Search among films that contain indium for a target ionisation energy

Which of 9 films that contain indium has an ionisation energy of 4.94 eV, within 0.03 eV? Candidates were calculated one at a time with r2SCAN in the unnamed plane-wave code. These calculations used structures relaxed previously with PBEsol.

Values of the band gap from earlier calculations are given below for all candidates.

| candidate | crystal structure | film | band gap (eV) |
|---|---|---|---|
| GaInSb2(11-20) | P3m1 | 8.9 Å | 1.14 |
| In4As2PN(11-20) | R3m | 4.1 Å | 1.88 |
| InCuSe2(11-20) | R3m | 6.1 Å | 0.42 |
| GaInSbAs(11-20) | P3m1 | 10.7 Å | 1.14 |
| AlInAs2(11-20) | R3m | 4.2 Å | 2.02 |
| GaIn3N4(11-20) | R3m | 6.9 Å | 0.93 |
| Al3InAs4(010) | Cm | 6.1 Å | 1.22 |
| AlIn4Sb2P3(11-20) | R3m | 8.6 Å | 1.31 |
| GaInAs2(11-20) | R3m | 6.2 Å | 0.53 |

For films that contain indium, a larger band gap had mostly gone with a higher ionisation energy in earlier results, and this was used to decide which candidate to try.

AlIn4Sb2P3(11-20) came first and gave an ionisation energy of 5.20 eV.

Since the value exceeded the target, GaIn3N4(11-20), with its smaller band gap of 0.93 eV, was taken next, giving 5.49 eV.

Against the rule of thumb, GaIn3N4(11-20) took the result further from the target. The band gap was clearly not the only factor, and the search continued. Being too high, the result pointed to a smaller band gap. InCuSe2(11-20) (0.42 eV) was calculated next and gave 4.95 eV.

This one fell within the tolerance and was taken as the result of the search for 4.94 eV.